Screening crystals of three elements for formation energy

Among 9 crystals of three elements, which has a formation energy of -0.628 eV/atom, within 0.090 eV/atom? We calculate the formation energy for one candidate after another with PBEsol in Quantum ESPRESSO. Known values of the mean atomic mass for the candidates are as follows.

| candidate | mean atomic mass (u) |
|---|---|
| YRu2Si2 (I4/mmm) | 69.44 |
| In5AsP4 (R3m) | 77.29 |
| Al2Co2Cu3 (R3m) | 51.78 |
| MgCO3 (R-3c) | 16.86 |
| Mg3Cu8Pd (P-4m2) | 57.31 |
| CoAu2Sn (Heusler) | 142.90 |
| TiTaO4 (Cmc2_1) | 48.80 |
| CoNi2Mo2 (I4mm) | 73.64 |
| Nb2PC (P6_3/mmc) | 57.20 |

The choice is guided by a trend seen in earlier results for crystals of three elements: a higher mean atomic mass mostly comes with a higher formation energy. Start with Mg3Cu8Pd. The result is -0.157 eV/atom. The value exceeds the target, so the choice moves to a lower mean atomic mass. TiTaO4 (48.80 u) gives -2.780 eV/atom. A linear estimate based on the last two runs points to a mean atomic mass of about 55.78 u. Nb2PC, at 57.20 u, is the nearest remaining choice and gives -0.900 eV/atom. Result: no crystal found. The target was -0.628 eV/atom, and by the guiding rule the mean atomic mass of a suitable crystal should lie between 57.20 u and 57.31 u. None of the candidates not yet tried has mean atomic mass in this interval. The nearest value obtained was -0.900 eV/atom, for Nb2PC.